**Screening crystals that contain silver for a set value of minimum direct gap**

This search runs through 10 crystals that contain silver to find a minimum direct gap of 1.3 eV, allowing 0.1 eV. Calculations with PBEsol in ABINIT are done for one crystal at a time. The formation energy of each candidate is known from earlier calculations and is listed below.

| candidate | formation energy (eV/atom) |
|---|---|
| KAg2PS4 (I-42m) | −0.50 |
| Ag5BrCl4 (C2/m) | −0.42 |
| Al2CuAgSe4 (I-4) | −0.58 |
| Ca2GaAgTe4 (I-42m) | −0.72 |
| LiAgTe (half-Heusler) | −0.53 |
| Ag2HgI4 (I-4) | −0.43 |
| Cs2K3AgTeO2 (P-4m2) | −0.98 |
| MgAgF3 (cubic perovskite) | −2.43 |
| NaAgCl2 (R3m) | −1.08 |
| Cu3AgO2 (R-3m) | −0.32 |

Among crystals that contain silver, a higher formation energy has mostly gone with a smaller minimum direct gap in earlier results. The choice of candidates follows this. Al2CuAgSe4 is calculated first and gives a minimum direct gap of 0.9 eV. The value lies below the target. Next comes Cs2K3AgTeO2, which has a lower formation energy, namely −0.98 eV/atom, and gives 1.2 eV. This crystal fulfils the condition. The search ends after two runs.